A survey of crystals that contain silicon in pursuit of a target band gap

The task is to find, among 13 crystals that contain silicon, one whose band gap equals 1.023 eV to within 0.200 eV. Candidates are calculated one after another with AM05, using ABINIT. The geometries were not optimised in these calculations but taken from an earlier relaxation with PBE.

Each candidate's mean atomic mass is known from the outset and appears in the table below.

```
candidate   structure  mean atomic mass (u)
CrSi2          P6_422                  36.1
NbSiC2           P3m1                  36.3
CrSi2          I4/mmm                  36.1
TiSiC2           P3m1                  25.0
SiO2           rutile                  20.0
HfTi2Si3C6       P31m                  35.9
SiO2           P6_222                  20.0
SiGe2Sn          P3m1                  73.0
Li6MoSiO8          Pm                  18.4
Si3SnO8          Cmmm                  27.6
TiTaSi4          F222                  56.9
SiO2         P4_2/mnm                  20.0
SiTeO4           Cmmm                  36.6
```

In crystals that contain silicon, as earlier calculations show, a higher mean atomic mass mostly coincides with a smaller band gap. The search takes this tendency as its guide.

The first candidate is CrSi2 (I4/mmm), whose band gap comes out as 0.000 eV. Too low, then. Moving to a lower mean atomic mass leads to Si3SnO8 (27.6 u), for which the calculation returns 3.047 eV. Linear estimation gives a mean atomic mass of about 33.2 u for the target. Among the candidates left, HfTi2Si3C6 lies nearest at 35.9 u, and its result is 1.064 eV. This crystal is therefore the one sought, and the search ends here.